Selecting from manganese-doped crystals by change in volume per atom

Which of 10 manganese-doped crystals has a change in volume per atom of -1.85 %, within 0.10 %? We calculate the change in volume per atom one candidate at a time with PET-OMat-S+D3(BJ) in UPET. From earlier calculations we already know the distance to the site's neighbours of every candidate. The table collects these values.

| candidate | crystal structure | defect | mean distance to neighbours (Å) |
|---|---|---|---|
| ZnCd2S3 | P3m1 | Mn-doped, cell of 24 atoms | 2.42 |
| NaYCo4O8 | F-43m | Mn-doped, cell of 28 atoms | 1.95 |
| MgZnO2 | Pmma | Mn-doped, cell of 32 atoms | 2.12 |
| FePS | P2_1/c | Mn-doped, cell of 36 atoms | 2.22 |
| Bi2Te3 | R-3m | Mn-doped, cell of 35 atoms | 2.88 |
| SnO2 | Pa-3 | Mn-doped, cell of 48 atoms | 1.98 |
| Hg3TeS2 | P3m1 | Mn-doped, cell of 24 atoms | 2.49 |
| GaInCu2S4 | I-4 | Mn-doped, cell of 32 atoms | 2.37 |
| NiCu2 | fluorite | Mn-doped, cell of 24 atoms | 2.40 |
| InAs | wurtzite | Mn-doped, cell of 36 atoms | 2.49 |

For manganese-doped crystals, earlier results link a larger distance to the site's neighbours mostly to a smaller change in volume per atom. We pick candidates with this in mind.

A first calculation for Mn-doped FePS yields 0.34 %. We need a larger distance to the site's neighbours and take Mn-doped Hg3TeS2, with 2.49 Å. It returns -1.93 %. This meets the target -1.85 %, so this crystal is the one we look for. The search ends after two runs.